This search seeks the share of Si replaced by Ge for which SiC (zinc blende) has a Poisson's ratio of 0.1533, with a tolerance of 0.0010. Each run is an r2SCAN calculation performed in VASP. Calculations are available only at the following settings: 0, 25, 50, 75 and 100 %.

The first run, at 50 %, gives 0.1703. The value is too high. Since one run alone does not indicate the direction, a further calculation is performed at 25 %. It yields 0.1631. The direction of the last step was correct, but its size was insufficient. At 0 %, further along, the result is 0.1537. The target of 0.1533 is thereby met within the tolerance, and the search stops here.